## Finding the share of Ge replaced by Si at which Ge (diamond) attains a chosen bulk modulus

I sought the share of Ge replaced by Si at which the bulk modulus of Ge (diamond) reaches 77 GPa within 1 GPa, using PET-OMAD-S calculations in UPET. Calculations can be carried out only at the following settings: 0, 12.5, 50, 87.5 and 100 %.

I started the search at 100 %, which gave 88 GPa. Starting from an extreme setting gave a value that was too high. With every remaining setting on one side, 87.5 % was tried next, and the result was 85 GPa. A linear estimate from the last two runs places the target near 54 %. I therefore ran at 50 %, the closest setting available, and obtained 77 GPa. The result agrees with the target within the tolerance, and the search was complete after three runs.